**The density of SnPb6Se7 (I4/mmm) as a function of the strain along [001] under uniaxial stress**

The aim of this part is to find the strain along [001] under uniaxial stress at which the density of SnPb6Se7 (I4/mmm) reaches 7.55 g/cm³, to within 0.01 g/cm³, using MACE-MPA-0 calculations in MACE. Only the settings -2, -1, 0, +1 and +2 % were available for the runs.

A first run was made at 0 % and gave 7.61 g/cm³.

It is known that stretching a crystal usually lowers its density. As the current value was too high, this pointed towards +1 %, and that run returned 7.55 g/cm³.

This is close enough to the target of 7.55 g/cm³, so the search ended after two runs.